Searching among crystals that contain barium for a given band gap

With revPBE in GPAW, the band gap of 10 crystals that contain barium is calculated in turn to find one within 0.100 eV of 1.752 eV. Relaxation of the structures was done separately, with PBE. Known values of mean atomic mass for the candidates:

```
candidate,mean atomic mass (u)
BaTiSnPbO6 (Imm2),61
BaCaZr2O6 (Cmmm),46
BaZnPdAs2 (C2/m),92
Ba3Mg2Hf3Sb10 (Amm2),123
BaSrMg4As4 (P-3m1),62
BaMgC2O6 (R-3c),28
BaCaCd2O4 (P4/mmm),58
Ba2TiSnO6 (Pmm2),54
Ba2TiTaO6 (P4/mmm),60
BaSrMg4P4 (P-3m1),45
```

For crystals that contain barium, earlier results link a higher mean atomic mass to lower values of band gap in most cases, which guides the choice of candidate. The search starts with BaCaZr2O6: 3.183 eV. The value is too high, so BaSrMg4As4 is tried next for its higher mean atomic mass of 62 u. It gives 1.169 eV. A linear estimate from the last two results points to a mean atomic mass of about 57 u. The nearest remaining candidate is BaCaCd2O4, at 58 u, which gives 0.000 eV. BaCaCd2O4 does not follow the rule of thumb: its result is further from the target. Other factors besides the mean atomic mass play a part, and the search continues. With the result too low, the search moves to Ba2TiSnO6, whose mean atomic mass is 54 u, a lower value. It yields 1.751 eV. The search therefore ends here with the crystal sought.